Cd4TeSeS2 (Pm): finding the pressure that gives a chosen lattice parameter a

We want to find the pressure at which Cd4TeSeS2 (Pm) has a lattice parameter a of 6.918 Å, allowing a tolerance of 0.004 Å. The calculations use PBEsol in GPAW. Only the settings 0, 0.5, 1, 1.5 and 2 GPa were available for the runs.

A first calculation at 1.5 GPa gives a value of 6.934 Å. Because pressure usually shortens the lattice parameters, a result that is too high tells us which side of the range to try next. We therefore choose 2 GPa and obtain 6.917 Å. This is within the tolerance, and the search ends with two runs in total.